### Finding the share of Cl replaced by F at which Cs2CdCl4 (I4/mmm) reaches a target band gap

To find the share of Cl replaced by F that brings the band gap of Cs2CdCl4 (I4/mmm) to 3.60 eV (tolerance 0.04 eV), we ran a series of PBE+D3(BJ) calculations in SIESTA. Within this study, runs can be made at 0, 25, 50, 75 and 100 % and at no other setting.

We started at 100 %, which gives 4.17 eV. 75 % was tried next, because the first run, made at the end of the range of settings, gave a value that was too high and left candidates on one side only. It gave 3.70 eV.

That step was correct in direction but too short. At 50 %, further on, the result is 3.61 eV. This lies within the tolerance, and the search for 3.60 eV ended after three runs.